Which of 12 crystals of the Cu3Au type that contain chlorine has a density of 8.92 g/cm³, within 0.30 g/cm³? We calculate the density for one candidate at a time with PBE in VASP. We already know the mean atomic mass of each candidate. The values follow.

| candidate | mean atomic mass (u) |
|---|---|
| Sn3Cl | 97.89 |
| Pd3Cl | 88.68 |
| Tl3Cl | 162.15 |
| Os3Cl | 151.53 |
| Pb3Cl | 164.26 |
| Zr3Cl | 77.28 |
| SnCl3 | 56.27 |
| Ag3Cl | 89.77 |
| Al3Cl | 29.10 |
| Mg3Cl | 27.09 |
| Sr3Cl | 74.58 |
| Zn3Cl | 57.90 |

Among crystals of the Cu3Au type that contain chlorine, a higher mean atomic mass mostly goes with a higher density, according to earlier results. The search uses this to choose among the candidates. We start with SnCl3, which gives 3.97 g/cm³. The result lies below the target. We move to a higher mean atomic mass and take Sn3Cl (97.89 u), which yields 5.94 g/cm³. A straight line through the last two results puts the target at a mean atomic mass of about 160.85 u. Of the remaining candidates, Tl3Cl comes nearest (162.15 u) and gives 8.55 g/cm³. Too low, so we turn to Pb3Cl, whose mean atomic mass of 164.26 u is higher. It gives 9.00 g/cm³. After four runs, Pb3Cl reaches 9.00 g/cm³ and so meets the target of 8.92 g/cm³.